Na3LiS4 (P-6m2): adjusting the strain along [0001] under uniaxial stress to match a given minimum direct gap

Here is a search problem. For Na3LiS4 (P-6m2), at which strain along [0001] under uniaxial stress does the minimum direct gap come to 1.13 eV within 0.01 eV? The runs use PBE in GPAW. Keep in mind that results can be obtained for -3, -2, -1 and 0 % only, so those are the settings we can check.

As a starting point we take 0 %, which gives 1.09 eV. We began at one end of the range and got a value below the target. The search can only continue in one direction now. Trying -2 % gives 1.18 eV.

Using a linear estimate through the last two points gives about -0.9 %. The nearest setting is -1 %, and there the value is 1.13 eV. That is close enough to the target of 1.13 eV, and we can stop.